We want a crystal among 11 crystals that contain tin whose minimum direct gap is 0.93 eV to within 0.09 eV. Each candidate is calculated separately with r2SCAN in VASP.

The mean atomic mass of each candidate is already known:

| candidate | mean atomic mass (u) |
|---|---|
| WSnO5 (Pm) | 54.65 |
| SnC (P3m1) | 65.36 |
| GaSnCl5 (Immm) | 52.24 |
| SiSn2 (Imm2) | 88.50 |
| WSnO5 (Cm) | 54.65 |
| SnPb4Te3S2 (R-3m) | 139.44 |
| MgSn2Se2S (P-3m1) | 75.29 |
| Zn3Sn2O5 (Imm2) | 51.36 |
| ZnSnO3 (I4/mcm) | 46.42 |
| Cd4SiSnO8 (P2/m) | 51.74 |
| SnSeS (C2) | 76.58 |

Earlier calculations on crystals that contain tin show mean atomic masses and minimum direct gaps mostly moving in opposite directions: a higher mean atomic mass tends to come with a smaller minimum direct gap. The search relies on this. Zn3Sn2O5 is calculated first and gives 2.31 eV. The value is too high. Moving to a higher mean atomic mass, we take SiSn2, whose mean atomic mass is 88.50 u, and obtain 0.27 eV. Drawing a straight line through the last two points gives a mean atomic mass of about 76.48 u for the target. SnSeS, with 76.58 u, is the nearest remaining candidate and gives 0.87 eV. That matches the target of 0.93 eV, and the search among the crystals stops here.